Which biaxial strain in the (001) plane brings the strain normal to the plane of Si7Ge3C4 (Imm2) to −1.274 % within 0.200 %? Runs with PBEsol in VASP answer this. The available settings are -3, -1.5, +1.5 and +3 %. No other settings can be run.

First run: −3 %, giving 2.300 %. So far the result is too high. We know that a crystal that is stretched in a plane usually gets thinner across it. This points to +1.5 %, which gives −1.199 %. The result meets the tolerance. We stop here.